## Which biaxial strain in the (001) plane gives SiGeSn2O8 (Pm) the wanted minimum direct gap

At which biaxial strain in the (001) plane does the minimum direct gap of SiGeSn2O8 (Pm) come to 0.93 eV, within 0.01 eV? This was answered with PBE+D3(BJ) calculations in CP2K. Runs were possible only at 0, +0.5, +1 and +1.5 %.

At 0 %, the first run gave 1.10 eV. An initial value above the target, obtained at the limit of the range, left settings on only one side to try. Next was +0.5 %: 1.03 eV. A linear estimate from the last two runs put the target near +1.21 %. The run at +1 %, the closest setting available, gave 0.98 eV. A straight line through the two latest runs gave about +1.50 % for the target, so the next run was at +1.5 %, the closest available. It gave 0.93 eV. That met the target of 0.93 eV within the tolerance, which closed the search.

All runs described above are listed below in the order in which they were made.

| strain (%) | minimum direct gap (eV) |
|---|---|
| 0 | 1.10 |
| 0.5 | 1.03 |
| 1 | 0.98 |
| 1.5 | 0.93 |